Which biaxial strain in the (001) plane brings the density of GeSnO2 (P4/nmm) to 5.65 g/cm³, within 0.01 g/cm³? Calculations with rev-vdW-DF2 in VASP can answer this. Calculations can only be run at the following settings: -0.8, 0, +0.8 and +1.6 %.

At 0 %, the calculation gives 5.78 g/cm³. Because stretching a crystal usually lowers its density, and the current value is too high, the appropriate next step is +1.6 %. The run there gives 5.65 g/cm³. The result is within the tolerance, which ends the search after two runs.